Finding the biaxial strain in the (001) plane that gives YAlO3 (Imma) the wanted minimum direct gap

At which biaxial strain in the (001) plane does the minimum direct gap of YAlO3 (Imma) reach 4.356 eV, within 0.010 eV? We answered this with calculations using LDA in CP2K. Each structure was first relaxed with PBEsol, and these calculations started from the result. The available runs are restricted to -2, -1, 0, +1 and +2 %, and intermediate settings were not computed.

We started at +1 %, which gives 4.329 eV.

The value is below the target, but a single run gives no direction, so we tried -1 % next and obtained 4.223 eV.

That step went the wrong way, so we moved to +2 %, on the other side, which gives 4.358 eV.

The target, 4.356 eV, is thus reached within the tolerance after three runs, and the search ends.